We want the volume per atom of Sb2TeSe2 (R-3m) to come to 28.28 Å³, within 0.04 Å³, and ask which strain along [0001] under uniaxial stress achieves this. The answer comes from HSE06+D3 calculations in VASP. Only the settings -2, -1, 0, +1 and +2 % are open to calculation, and no values in between can be tried.

We begin at 0 % and obtain 28.68 Å³. So far the value is too high. Physics gives a clear hint here: stretching a crystal usually gives it more volume. Following that hint, we move to -1 % and obtain 28.47 Å³. By a straight-line estimate from the two latest runs, we need about -1.9 %. The closest setting is -2 %, which gives 28.28 Å³. The search is finished, since this value is close enough to 28.28 Å³. It took three runs.